In this exercise we ask at which biaxial strain in the (0001) plane the elastic constant C11 of RbYS2 (R-3m) reaches 101 GPa, within 1 GPa. We answer the question with PBEsol calculations in Quantum ESPRESSO 7.5. You are limited to the settings -3, -2, -1 and 0 %, and no runs can be made at values in between.

A first run at −2 % gives a value of 98 GPa.

Because the result is too low and a single run says nothing about the direction, we add a run at −1 %. The result is 94 GPa.

Fitting a straight line through the last two runs, we expect the target at about −2.8 %, so the next run is at −3 %, the nearest possible setting. It gives 102 GPa.

Since the value now falls within the tolerance, no further runs are needed, and the search finishes after three runs.